### Matching a wanted band gap within crystals that contain hafnium

Among 11 crystals that contain hafnium, we are looking for a band gap of 3.32 eV, within 0.20 eV, calculating one candidate after another with r2SCAN in VASP.

Here is the mean nearest-neighbour distance of every candidate, as found in earlier calculations.

| candidate | mean nearest-neighbour distance (Å) |
|---|---|
| BaSrHfSnO6 (P4/mmm) | 2.22 |
| Hf2Nb2CN3 (P4mm) | 2.18 |
| HfTiO4 (P2_1) | 1.99 |
| Hf5Si3 (P6_3/mcm) | 2.70 |
| Sr3HfTi2O9 (Cmmm) | 2.11 |
| La4HfTi3O14 (R-3m) | 2.07 |
| ZrHfSiSnO8 (I-4m2) | 1.84 |
| HfTiCN (Pm) | 2.18 |
| Hf2TiNbS8 (Cmm2) | 2.42 |
| SrHfGa2O6 (R32) | 2.00 |
| HfTi2SiO8 (Pm) | 1.89 |

For crystals that contain hafnium, past results suggest that a smaller band gap usually comes with a larger mean nearest-neighbour distance. We pick candidates with that in mind.

Starting with SrHfGa2O6, we get a band gap of 4.04 eV. The result is above the target, so the next pick has a larger mean nearest-neighbour distance. That is Sr3HfTi2O9, with 2.11 Å, and it gives 2.62 eV. A linear estimate from the last two results points to a mean nearest-neighbour distance near 2.06 Å. The nearest remaining candidate is La4HfTi3O14 (2.07 Å), which gives 3.42 eV. This is the one we were looking for, found after three runs.